# Pressure and the isotopically pure lattice thermal conductivity at 300 K of LiF (rock salt): locating a target value

Find the pressure for which the isotopically pure lattice thermal conductivity at 300 K of LiF (rock salt) equals 20 W/(m K), within 1 W/(m K). The calculations use PET-MAD-S 1.6 and run in UPET. The allowed settings are 0, 1.5, 3, 4.5 and 6 GPa. We cannot run a calculation at any other setting.

We start at 0 GPa. The result is 14 W/(m K). Step 2. The value from the first run is too low. That run used an end setting, so all remaining settings lie on one side of it. We take 3 GPa next. The result is 20 W/(m K). This is within the tolerance, so the search ends.